This search looks for the biaxial strain in the (100) plane that brings the density of Ga3InP4 (Cm) to 4.28 g/cm³ within 0.01 g/cm³. All runs use PBEsol in VASP. Only the settings 0, +1.2, +2.4 and +3.6 % were available for the runs.

A first run is made at +2.4 % and gives 4.21 g/cm³. The value so far is too low. Since stretching a crystal usually lowers its density, the next setting is +1.2 %, which gives 4.28 g/cm³. This is within the tolerance, and the search ends after two runs.